This record asks which of 9 point defects in crystals that contain gallium has a maximum gap near the Fermi level of 3.2 eV, to within 0.1 eV. The maximum gap near the Fermi level is calculated for one candidate at a time with PBEsol in the unnamed plane-wave code.

The candidates and their distances to the site's neighbours, as obtained in earlier calculations, are as follows:

```
candidate   crystal structure                      defect  mean distance to neighbours (Å)
ScAlGa2O6                  R3  Sn-doped, cell of 40 atoms                             2.13
Zn3Ga2Se6                  R3  In-doped, cell of 33 atoms                             2.60
AlGa2InAs4              P-4m2  Ge-doped, cell of 32 atoms                             2.50
LaGaO3                   R-3c  Al-doped, cell of 40 atoms                             1.91
AlGa5P6                  C222  Si-doped, cell of 24 atoms                             2.38
Al2Ga3As5                 R3m  Se-doped, cell of 40 atoms                             2.56
Al3GaO6                    Cm   N-doped, cell of 40 atoms                             1.99
GaSb              zinc blende  Be-doped, cell of 32 atoms                             2.45
Sc3Ga2InN6                 Cm  Pb-doped, cell of 48 atoms                             2.37
```

Earlier work on point defects in crystals that contain gallium suggests that their distances to the site's neighbours and maximum gaps near the Fermi level mostly move in opposite directions, a larger distance to the site's neighbours going with a smaller maximum gap near the Fermi level. That guided the selection here.

1. Starting with Se-doped Al2Ga3As5, the calculated maximum gap near the Fermi level is 0.5 eV.
2. As the result falls short of the target, the next candidate has a smaller distance to the site's neighbours. Sn-doped ScAlGa2O6 (2.13 Å) yields 3.2 eV.

This crystal is therefore the one sought, and the search ends here.